Using the unnamed code with r2SCAN, we search for the share of Se replaced by S at which the refractive index of ThSeO (P4/nmm) equals 2.70 to within 0.01. For this question, results are available only for 25, 50, 75 and 100 %.

At 100 %, the first calculation yields 2.59.

Since the first run sat at an extreme setting and gave too low a value, only one direction is left to search. The next run used 75 %. It gave 2.63.

Fitting a straight line to the last two points, we expect the target at roughly 31 %. The closest available choice, 25 %, yields 2.70.

That lies close enough to the target of 2.70, and the search is complete after three runs.